### Screening crystals of space group Imma for a given value of formation energy

The formation energy of 12 crystals of space group Imma is calculated one by one with PBE+U in VASP 6.6.1 until one comes within 0.05 eV/atom of −2.59 eV/atom. The following table lists the volume per atom of each candidate, taken from earlier calculations.

| candidate | volume per atom (Å³) |
|---|---|
| MnNiCu2F7 | 12.7 |
| CsScMnF6 | 18.5 |
| RbVPtF6 | 17.1 |
| InFeCoO4 | 12.1 |
| Na2CrFeO4 | 10.7 |
| InNi3F7 | 13.1 |
| KVZnF6 | 16.2 |
| LiMn2HgF7 | 13.9 |
| CsCrCdF6 | 18.1 |
| KTiFeF6 | 16.6 |
| CsMgMnF6 | 16.1 |
| RbFePbF5 | 19.9 |

Since earlier results for crystals of space group Imma show that those with a larger volume per atom mostly have a lower formation energy, the volume per atom of each candidate offered a guide to where its formation energy would lie.

InNi3F7 is calculated first. Its formation energy is −2.18 eV/atom.

The result is too high. Turning to a larger volume per atom, the next candidate is CsMgMnF6 (16.1 Å³), which gives −3.27 eV/atom.

According to a straight line through the last two results, a volume per atom of about 14.2 Å³ should meet the target. The closest of the remaining crystals is LiMn2HgF7, with 13.9 Å³, which gives −2.59 eV/atom.

The search ends here, as this crystal is the one that was looked for.